**Search among crystals that contain magnesium for a set effective electron mass**

There are 12 crystals that contain magnesium. We need one with an effective electron mass of 0.29 mₑ within 0.01 mₑ. Each candidate is run separately with PBE in SIESTA.

Earlier calculations give the band gap of each candidate:

| candidate | structure | band gap (eV) |
|---|---|---|
| MgZn2HgSe2S2 | P1 | 1.10 |
| Mg2BeO3 | Imm2 | 3.94 |
| MgCd2HgTe4 | Cm | 0.78 |
| MgSiAs2 | Pna2_1 | 1.49 |
| LaMgAlO4 | I4mm | 2.16 |
| Mg2HfSnO6 | I4/m | 2.07 |
| CaMgGe4O10 | P1 | 2.04 |
| Mg2SiGeN4 | P2_1 | 3.32 |
| MgHfO3 | Cmce | 3.26 |
| MgCd4S5 | R3m | 1.45 |
| MgZnSn2O6 | R3 | 1.82 |
| MgZnSnO4 | Pmc2_1 | 1.49 |

Earlier results on crystals that contain magnesium are used here. In that group, the effective electron mass is mostly larger where the band gap is larger.

Mg2BeO3 is calculated first and gives 0.36 mₑ.

The result is above target. We move to a smaller band gap and pick Mg2SiGeN4 (3.32 eV). Result: 0.29 mₑ.

This crystal fits the target 0.29 mₑ. The search ends here, after two runs.